We search for the biaxial strain in the (001) plane that brings the mean nearest-neighbour distance of ReMoO6 (P4/mmm) to 1.8652 Å within 0.0020 Å, using PBE in SIESTA 5.4.2. The setup permits calculations at -2, -1, 0, +1 and +2 % and at no other settings.

We start at +2 % and obtain 1.9019 Å. The current result is too high, and stretching a crystal usually moves its atoms apart. The search therefore tries 0 % next and obtains 1.8858 Å. A straight line through the last two runs reaches the target at about -2.6 %. The nearest available setting is -2 %, which gives 1.8647 Å. That result meets the tolerance, and the search ends after three runs.